The task is to set the biaxial strain in the (0001) plane so that the minimum direct gap of Sc2Ge2Te5 (P-3m1) is 1.118 eV, give or take 0.005 eV. We use HSEsol calculations in VASP. Before these calculations, the structures had been relaxed with a different method, rVV10. Only the following settings are possible for the runs: -2.4, -1.2, 0, +1.2 and +2.4 %.

We start at 0 %. The result is 1.150 eV. The result is too high. One run is not enough to show the direction. So we also run at -1.2 %, which gives 1.170 eV. We draw a straight line through the last two results. It meets the target at about +1.9 %. So we run at +2.4 %, the closest available setting, and get 1.063 eV. The target falls between the runs at 0 % and +2.4 %. The next run is at +1.2 %, in between. It gives 1.116 eV. This is within the tolerance of the target, so the search ends. If we interpolate between the runs, the value would be exactly 1.118 eV at about +1.13 %.